This search covers 13 crystals of space group Pnma. We seek a band gap of 2.340 eV within 0.100 eV. Each candidate is calculated in turn with PBE in VASP 6.6.1. Known values of formation energy from earlier calculations:

| candidate | formation energy (eV/atom) |
|---|---|
| YNi | -0.4494 |
| MnP | -0.6494 |
| LuInO3 | -2.5517 |
| PtGe | -0.4763 |
| CaHfTe3 | -1.0592 |
| MgTiO3 | -2.9009 |
| HfPbO3 | -2.5842 |
| CsI3 | -0.9887 |
| TlSbS3 | -0.1252 |
| MgAuP | -0.3205 |
| TlAgSe | -0.2439 |
| VCoSi | -0.6025 |
| PbAs2S4 | -0.2261 |

Among crystals of space group Pnma, those with a higher formation energy mostly have a smaller band gap, according to earlier results. The search uses this trend. We start with MnP. It gives 0.000 eV. Since the value is too low, we try MgTiO3. Its formation energy of -2.9009 eV/atom is lower. The result is 2.406 eV. The result for MgTiO3 is 2.406 eV, within the tolerance. The search needed two runs.